# Finding a crystal with the wanted maximum zone-centre phonon frequency without LO shift among crystals of two elements

The question: which of 9 crystals of two elements has a maximum zone-centre phonon frequency without LO shift of 705.1 cm⁻¹, within 20.0 cm⁻¹? We calculate the maximum zone-centre phonon frequency without LO shift with PBEsol+D3(BJ) in GPAW, one candidate at a time.

Here is the mean nearest-neighbour distance for each candidate, taken from earlier calculations.

| candidate | mean nearest-neighbour distance (Å) |
|---|---|
| GaSe (P-6m2) | 2.4385 |
| GeO2 (rutile) | 1.8857 |
| Cu2O (Pn-3m) | 1.8237 |
| AlP (zinc blende) | 2.3530 |
| LiAl (Fd-3m) | 2.6987 |
| MgB2 (P6/mmm) | 1.9916 |
| CdSe (wurtzite) | 2.6027 |
| SrO (rock salt) | 2.5433 |
| Li3N (P6_3/mmc) | 2.0204 |

Earlier results give a guide for crystals of two elements: when the mean nearest-neighbour distance is larger, the maximum zone-centre phonon frequency without LO shift is mostly lower.

First up is Li3N, with a maximum zone-centre phonon frequency without LO shift of 656.3 cm⁻¹. Since the result is below the target, we pick MgB2, with a smaller mean nearest-neighbour distance of 1.9916 Å. Result: 706.6 cm⁻¹. This crystal meets the target, and we stop after two runs.